A target change in volume per atom among point defects in crystals that contain vanadium

Which of 8 point defects in crystals that contain vanadium has a change in volume per atom of 8.402 %, within 0.100 %? We calculated the change in volume per atom for one candidate at a time with LDA in Quantum ESPRESSO. Previous calculations provide the distance to the site's neighbours for every candidate, listed below.

```
candidate,crystal structure,defect,mean distance to neighbours (Å)
ZrVC2,P4/mmm,"N-doped, cell of 32 atoms",2.3093
VNi2,Immm,25% Pt,2.5433
Hf2VN3,P-3m1,25% Zr,2.2379
VO2,P4_2/mnm,"Cl-doped, cell of 24 atoms",2.2995
V4AlC3,P6_3/mmc,16.7% B,2.0952
VC,rock salt,6.25% Ti,2.0722
TaV2N3,P-6m2,16.7% O,2.0918
Sc2VN3,P-3m1,"Hf-doped, cell of 24 atoms",2.1530
```

Among earlier results for point defects in crystals that contain vanadium, those with a larger distance to the site's neighbours mostly have a larger change in volume per atom, which guides the choice here. Starting with N-doped ZrVC2, we obtain 2.638 %. Since the value falls short, we chose VNi2 with 25% Pt, with a larger distance to the site's neighbours of 2.5433 Å, and obtained 8.338 %. This is the crystal sought, so the search ends here.